Search among crystals that contain mercury by Debye temperature

Using LAMMPS and Stillinger-Weber, the Debye temperature of 14 crystals that contain mercury is calculated one candidate at a time until a value of 144.65 K within 5.00 K is found. For each candidate, the volume per atom has been obtained in earlier calculations. The values are as follows.

```
candidate,structure,volume per atom (Å³)
CdHg4S5,I-4m2,25.071
Zn7HgTe7Se,Pm,28.213
Zn2CdHgTe2Se2,Pm,28.147
Zn2CdHg2Te5,Cm,31.506
ZnCd4Hg3Te8,C2,33.126
ZnCdHg4Se6,Cm,27.110
ZnCd2Hg2Se5,Imm2,26.796
Zn2CdHg3Se6,P3m1,26.102
Zn5HgSe2S4,Cm,21.768
Cd3Hg3Se5S,P3m1,27.408
CdHgS2,P6_3mc,24.984
ZnCd2HgS4,Cm,23.582
Cd2Hg5S7,R3m,25.050
ZnHg5Te6,P31m,32.760
```

A trend is known from earlier results for crystals that contain mercury: a larger volume per atom mostly goes with a lower Debye temperature. It is applied here to guide the choice.

1. A value of 213.46 K is calculated for the first candidate, ZnCd2Hg2Se5.
2. With the result too high, ZnHg5Te6 is calculated next, as its volume per atom of 32.760 Å³ is larger. The value obtained is 147.05 K.

The result for ZnHg5Te6, 147.05 K, meets the target.